Biaxial strain in the (001) plane and the mean nearest-neighbour distance of Ni3PtSiGe3 (Pm)

At which biaxial strain in the (001) plane does the mean nearest-neighbour distance of Ni3PtSiGe3 (Pm) reach 2.360 Å, within 0.001 Å? PBE calculations in CP2K 2026.2 answer this. The entries for this crystal cover -3, -2, -1 and 0 % and no other settings.

A first calculation at 0 % yields 2.375 Å. So far the value is too high. It is known that stretching a crystal usually moves its atoms apart. Accordingly -2 % is tried next and yields 2.364 Å. Drawing a straight line through the last two runs puts the target near -2.7 %. The closest available setting is -3 %, which gives 2.360 Å. The result lies within the tolerance, and the search stops here.